# Matching a wanted minimum direct gap within a set of films that contain aluminium

The task is to find a crystal with a minimum direct gap of 4.3 eV, within 0.1 eV. There are 13 films that contain aluminium to choose from. We calculate them one by one with r2SCAN in the unnamed plane-wave code.

The mean nearest-neighbour distance of every candidate is known from earlier calculations. Here they are.

```
candidate             crystal structure                     film  mean nearest-neighbour distance (Å)
AlAgO2(10-10)                  P6_3/mmc                    5.0 Å                               1.8983
ZnAlPS(11-20)                       R3m                    9.6 Å                               2.2939
Al2InN3(11-20)                     P3m1                    8.1 Å                               1.8846
Sc4AlN5(100)                       I4/m                   10.4 Å                               2.0905
Sc5AlN6(100)                       C2/m                   19.9 Å                               2.1602
Al2O3(11-20)                        R-3                    4.8 Å                               1.7370
Al2CS(11-20)                        R3m                   13.8 Å                               2.0074
Al2GaInSbAs3(010)                    Cm                    6.2 Å                               2.4894
Zn7Al7Sb2P5S7(11-20)                  –  13 Å, Sb at the surface                               2.3126
AlGaInAs3(10-10)                      –   7 Å, As at the surface                               2.4556
NaAlO2(11-20)                      R-3m                    7.2 Å                               1.9546
Al2Ga3Sb4As(100)                   Imm2                    8.6 Å                               2.5877
AlAgHg2S4(100)                    I-42m                   11.5 Å                               2.3286
```

Earlier results for films that contain aluminium show a pattern. Those with a larger mean nearest-neighbour distance mostly have a smaller minimum direct gap. We use this to choose the next candidate.

We begin with AlAgO2(10-10) and obtain 3.0 eV.

The result is too low. A crystal with a smaller mean nearest-neighbour distance should help. We choose Al2O3(11-20), at 1.7370 Å, and get 4.3 eV.

So this is the crystal we were looking for.